This search looks for the biaxial strain in the (0001) plane that gives Zr3CN (R3c) a density of 6.612 g/cm³, within 0.020 g/cm³. Each run is a calculation with LDA in SIESTA. The calculations could be run only at 0, +1.2, +2.4 and +3.6 %.

The search begins at 0 %, which gives 6.929 g/cm³. The result is too high. Basic physics says that stretching a crystal usually lowers its density. This makes +2.4 % the sensible next setting. It returns 6.715 g/cm³.

The last two runs define a straight line. It hits the target at roughly +3.6 %. At +3.6 %, the nearest setting, the value is 6.609 g/cm³. The value falls within the tolerance. With three runs, the search is complete.